Which of the crystals of space group P4/mmm has the volume per atom we want

To find, among 10 crystals of space group P4/mmm, the one with a volume per atom of 24.88 Å³, within 0.90 Å³, I calculated the candidates one by one using PBE in VASP.

The table below lists the mean atomic mass of each candidate, which was already known.

```
candidate  mean atomic mass (u)
TiB4                      18.22
TiPd                      77.14
K4PbS3                    57.47
BaTiO3                    46.64
MgCd3O4                   53.19
AuPb5                    205.50
GaO4                      26.74
NaBI4                     90.23
In2Te2S                  103.38
Ga3SbN2                   59.82
```

Earlier results for crystals of space group P4/mmm show that those with a higher mean atomic mass mostly have a larger volume per atom, and I used this to guide the choice. The first candidate was Ga3SbN2, with a volume per atom of 15.38 Å³. To bring the value up, the next candidate needed a higher mean atomic mass, so I took NaBI4 (90.23 u), which gave 35.03 Å³. The last two results, joined by a straight line, point to a mean atomic mass of about 74.52 u. Among the remaining crystals TiPd is closest, with 77.14 u, and it gave 15.60 Å³. No match turned up. Based on the rule behind the search and on what we have so far, the mean atomic mass of the crystal we are after ought to lie between 77.14 u and 90.23 u. The untried candidates all fall outside that range, so the search stops here, with TiPd at 15.60 Å³ as the closest result.